Among 14 films with (100) faces, the aim is to find one with a minimum direct gap of 1.523 eV, within 0.100 eV, calculating one candidate at a time with PBEsol in VASP 6.6.1. For each candidate, the mean nearest-neighbour distance is already known from earlier calculations and is given in the following table.

```
candidate	crystal structure	film	mean nearest-neighbour distance (Å)
Ga3AsP2(100)	Cmc2_1	17.5 Å	2.351
ZnCd2SeS2(100)	Imm2	8.1 Å	2.375
Ta2O5(100)	Pmmn	5.8 Å	1.905
GaB2N3(100)	Imm2	6.8 Å	1.581
Zn2GeSn2O8(100)	C2/m	15.6 Å	1.943
Hf3S2O4(100)	–	8 Å, S at the surface	2.107
HfO2(100)	rutile	9.6 Å	1.995
AlIn2As3(100)	I-4m2	10.5 Å	2.540
InAlN2(100)	Pna2_1	5.7 Å	1.868
Al4GaP5(100)	I-4	17.3 Å	2.335
MgPbO2(100)	P4/nmm	4.0 Å	2.090
CsAuO(100)	Cmcm	8.7 Å	2.320
ScGaO3(100)	C2/m	6.3 Å	1.881
In3As2N(100)	Imm2	8.0 Å	2.289
```

Within films with (100) faces, earlier results show that the minimum direct gap is mostly smaller where the mean nearest-neighbour distance is larger. This tendency guides the selection.

A first calculation for In3As2N(100) yields 0.789 eV. To bring the value up, the next candidate is MgPbO2(100), whose mean nearest-neighbour distance is smaller at 2.090 Å. The result is 1.864 eV. Linear estimation from the last two results gives a mean nearest-neighbour distance of about 2.153 Å. Of the remaining crystals, Hf3S2O4(100), at 2.107 Å, lies nearest, and it yields 1.520 eV. Since the result is close enough to the target of 1.523 eV, this is the crystal sought, found after three runs.